The aim is to establish the pressure for which the volume per atom of Ti2SnPbO6 (P4/mmm) lies within 0.1 Å³ of 12.4 Å³. To this end, runs at several settings were made with PBE in VASP 6.6.1. The available settings are restricted to 0, 3, 6 and 12 GPa, and no intermediate values can be computed.

Starting at 6 GPa, one obtains 12.0 Å³.

The value obtained so far is too low. Since pressure lowers the volume per atom, the next run is made at 0 GPa, which gives 12.4 Å³. It agrees with the target of 12.4 Å³ within the tolerance, which concludes the search.